### Searching among films that contain germanium for a target ionisation energy

This section identifies a crystal among 11 films that contain germanium whose ionisation energy equals 7.581 eV within 0.060 eV. Each candidate is calculated in turn with r2SCAN in VASP 6.6.1. A preceding relaxation with PBEsol provides the crystal structures used here. For each candidate, the band gap is known from earlier calculations, as the following table shows.

```
candidate,crystal structure,film,band gap (eV)
GeSn2Te2S(11-20),P3m1,4.2 Å,1.2
Ge3TeSeS(010),Cm,9.9 Å,0.7
GeSb2Se4(11-20),R-3m,3.8 Å,1.5
ZnCd3Ge4N8(010),–,"14 Å, Zn at the surface",1.4
Ag2GeS3(100),Cmc2_1,11.7 Å,1.4
GeSnTe2(110),P4/mmm,6.1 Å,0.3
Si2GeC(11-20),P3m1,3.4 Å,0.7
ZnGeN2(010),P2_1/c,6.4 Å,1.8
CdGeP2(110),I-42d,6.1 Å,0.8
Ge3Sn(001),C2/m,"7.2 Å, H-capped",1.3
Zn2GeSn2O8(100),C2/m,15.6 Å,2.2
```

Among films that contain germanium, earlier results indicate that the band gap and the ionisation energy mostly rise together, with a larger band gap pointing to a higher ionisation energy. This guides the search.

The first candidate is ZnGeN2(010), whose ionisation energy comes out at 6.010 eV. This is too low, so we turn to a crystal with a larger band gap: Zn2GeSn2O8(100), with a band gap of 2.2 eV, gives 7.559 eV. The value matches the target of 7.581 eV within the tolerance, so this crystal ends the search after two runs.